Goal: among 10 crystals that contain tantalum, find one with a formation energy of −0.245 eV/atom within 0.040 eV/atom. Each candidate is calculated in turn with PBE using CP2K. Earlier calculations give the mean nearest-neighbour distance of each candidate:

| candidate | mean nearest-neighbour distance (Å) |
|---|---|
| HfTaCN (P4/mmm) | 2.242 |
| Ta2Co3Ru3 (Pmmm) | 2.641 |
| TiTaAlRu (P4mm) | 2.719 |
| K2TaNbO6 (R3m) | 2.090 |
| TaNbCN (P-6) | 2.108 |
| TaNbGa6 (C2/m) | 2.708 |
| TaNb3N4 (Pmmm) | 2.187 |
| TaAlB4 (Pmmm) | 1.958 |
| TaVCN (P3m1) | 2.146 |
| TiTaGe2 (Pmm2) | 2.744 |

Among crystals that contain tantalum, earlier results show that a larger mean nearest-neighbour distance mostly goes with a higher formation energy, and the choice follows this.

First up: TaAlB4, with a formation energy of −0.326 eV/atom.

Too low. Turning to a larger mean nearest-neighbour distance, the next candidate is K2TaNbO6 (2.090 Å), which gives −2.624 eV/atom.

Contrary to the rule of thumb, K2TaNbO6 takes the result away from the target, showing that mean nearest-neighbour distance is not the whole story. Searching continues. Since the result falls short of the target, TiTaGe2 follows, with a larger mean nearest-neighbour distance of 2.744 Å, and yields −0.264 eV/atom.

The search ends here, after three runs: this crystal meets the target, −0.245 eV/atom.